Which of these 8 crystals that contain cadmium has a band gap of 0.688 eV, within 0.050 eV? We'll check them one by one, using vdW-DF-cx in VASP 6.6.1. The geometries here were relaxed with PBEsol first. These calculations used them as they were. What we know going in is the mean atomic mass of every candidate:

| candidate | structure | mean atomic mass (u) |
|---|---|---|
| CdZnS2 | R3m | 60.48 |
| Na2CdSnTe4 | I-42m | 98.44 |
| MgCd3TeSe2S | Pm | 84.89 |
| Ga4CdNiBi4 | C222 | 128.59 |
| Na2CdSnS4 | I-42m | 50.67 |
| CdSnSbI | Pmmn | 119.94 |
| CdPbSe2 | P3m1 | 119.39 |
| CdHgS2 | P3m1 | 94.28 |

We look at earlier results for crystals that contain cadmium. Those with a higher mean atomic mass mostly show a smaller band gap. So we choose with that in mind.

Start with Na2CdSnS4. It comes out at 1.974 eV.

That's above the target. We go for a higher mean atomic mass: CdPbSe2, with 119.39 u. Result: 0.855 eV.

From the last two points, a straight line gives a mean atomic mass of roughly 129.65 u. Ga4CdNiBi4 is closest among the rest, at 128.59 u. We get 0.000 eV.

The straight line through the last two results hits the target near 121.19 u in mean atomic mass. Of the crystals left, CdSnSbI is nearest, with 119.94 u. It comes out at 0.000 eV.

That was four runs in total. Put the results next to the search rule and we get a window for the mean atomic mass, from 119.39 u to 119.94 u. None of the untried crystals fits in that window. The nearest value we saw was for CdPbSe2: 0.855 eV.